# Biaxial strain in the (0001) plane required for a target volume per atom in NaLiS2 (P3m1)

The question addressed is at which biaxial strain in the (0001) plane the volume per atom of NaLiS2 (P3m1) comes to 19.20 Å³, within 0.05 Å³. It is answered with PBEsol calculations in GPAW 26.7.0. Runs are possible only at the following settings: -1.5, -0.75, 0, +0.75 and +1.5 %.

The search is started at 0 %, where 18.99 Å³ is obtained.

The value obtained so far is too low. Since stretching a crystal usually gives it more volume, +0.75 % was run next, and 19.23 Å³ was obtained. This lies within the tolerance of the target, and the search is stopped here.